The aim was to find which of 11 crystals that contain platinum had a bulk modulus of 50 GPa, within 7 GPa. The bulk modulus was calculated with MACE-MPA-0 in MACE, one candidate at a time. The volume per atom of each candidate was known from earlier calculations and is listed in the table below.

| candidate | volume per atom (Å³) |
|---|---|
| Co4PdPt2Rh (P2/m) | 13.46 |
| PtBi (NiAs type) | 23.63 |
| Ni8PtRu3 (C2/m) | 12.23 |
| Li6PtPb2 (P-62m) | 18.73 |
| Pt3Te2Se4 (C2/m) | 24.07 |
| Ta2Al3Pt (R-3m) | 15.47 |
| MnNi5Pt2 (Cmmm) | 12.55 |
| SrCaPt3O8 (R3m) | 14.12 |
| Cs3PtO2 (P4_2/mnm) | 29.18 |
| MnCo6Pt (P4/mmm) | 11.80 |
| Cu3Pt (Cu3Au type) | 12.98 |

For crystals that contain platinum, earlier results showed that the bulk modulus was mostly lower where the volume per atom was larger. The search made use of this.

1. Calculation began with MnNi5Pt2, whose bulk modulus came out at 199 GPa.
2. The result exceeded the target, and Pt3Te2Se4, whose volume per atom was 24.07 Å³, was chosen for its larger volume per atom. It gave 47 GPa.

With this result, the crystal that had been sought was found after two runs.